Which of the crystals that contain hafnium reaches the wanted band gap?

Which of 10 crystals that contain hafnium has a band gap of 4.07 eV, within 0.10 eV? We calculate the band gap one candidate at a time with HSE06 in VASP 6.6.1. The crystal structures come from an earlier relaxation with PBEsol. Below, we list the mean atomic mass of each candidate, available before the search.

| candidate | structure | mean atomic mass (u) |
|---|---|---|
| HfGeN2O | Cm | 59 |
| HfTiO4 | P6_3 | 48 |
| HfSi5N8 | F-43m | 31 |
| ZrHfO4 | P2_1 | 56 |
| HfSi3O8 | Immm | 33 |
| HfTiCd2O6 | R3 | 55 |
| Hf2SiGeO8 | Imm2 | 49 |
| ZrHfPb2O6 | P4/mmm | 78 |
| HfTiSe4 | I4_1/amd | 90 |
| HfSiGeSnO8 | Pmmm | 44 |

For crystals that contain hafnium, earlier results show that the band gap mostly falls as the mean atomic mass rises, with a higher mean atomic mass giving a smaller band gap. This steers the search.

Our first calculation, for ZrHfPb2O6, yields a band gap of 3.51 eV.

We are below the target and move to a lower mean atomic mass: HfGeN2O, at 59 u, yields 4.02 eV.

The result identifies this crystal as the one sought, which completes the search.